This search seeks the strain along [010] under uniaxial stress at which the volume per atom of ZrHfTi2Si4Ge4 (C222) equals 16.522 Å³ within 0.005 Å³, computed with CHGNet 0.3.0 in the chgnet package. Calculations are available only at -1.5, -0.75, 0, +0.75 and +1.5 %.

A first calculation at 0 % yields 16.557 Å³. The current value is too high, and stretching a crystal usually gives it more volume. The search therefore moves to -0.75 %, with 16.545 Å³. A linear estimate from the last two runs points to about -2.19 %. We run the nearest setting, -1.5 %, and obtain 16.522 Å³. This is within tolerance, and the search ends.

All runs described above are listed below in the order performed.

```
strain (%)  volume per atom (Å³)
0                         16.557
-0.75                     16.545
-1.5                      16.522
```